Task: find which of 11 crystals of space group Fm-3m that contain oxygen has a lattice parameter a of 7.4283 Å, within 0.0200 Å. Lattice parameter a is calculated one candidate at a time with MACE-MPA-0+D3(BJ) in MACE 0.3.16. Mean atomic mass is already known for each candidate:

```
candidate  mean atomic mass (u)
NaLiTa2O6                 48.78
Sr2ZrPdO6                 46.89
Ba2TaAlO6                 57.86
Ba2ScTaO6                 59.66
Ba2HfTiO6                 59.70
TiCd2SiO6                 39.68
Ba2ZrPdO6                 56.83
Ba2ZrTiO6                 50.97
Ba2TiPbO6                 62.57
Ba2ZrHfO6                 64.04
Ba2LiReO6                 56.38
```

Earlier results for crystals of space group Fm-3m that contain oxygen show that those with a higher mean atomic mass mostly have a larger lattice parameter a. This guides the choice of the next candidate. First run: Ba2TaAlO6, giving 7.9972 Å. The result is above target. Next is Sr2ZrPdO6, with a lower mean atomic mass of 46.89 u, giving 8.0993 Å. Sr2ZrPdO6 shifted the value the wrong way. Mean atomic mass does not account for everything here. TiCd2SiO6 follows, chosen for its lower mean atomic mass of 39.68 u. Result: 7.4349 Å. With this result inside the tolerance, this crystal is the answer. The search ends.